# A wanted band gap for BaTiO3 (cubic perovskite) by adjusting the shear strain between [001] and [110]

At which shear strain between [001] and [110] does the band gap of BaTiO3 (cubic perovskite) reach 2.09 eV, within 0.01 eV? Runs with r2SCAN in GPAW answer this. The available settings are 0, +1.8, +3.6 and +5.4 %. No other setting can be run.

The first run, at +5.4 %, gives 1.98 eV.

The search began at the limit of the available settings, and the result there was too low. With only one direction left open, the next run took +3.6 % and returned 2.04 eV.

The last two runs, joined by a straight line, point to about +2.1 %. At +1.8 %, the nearest available setting, the result is 2.09 eV.

That result is within the tolerance, and the search stops after three runs.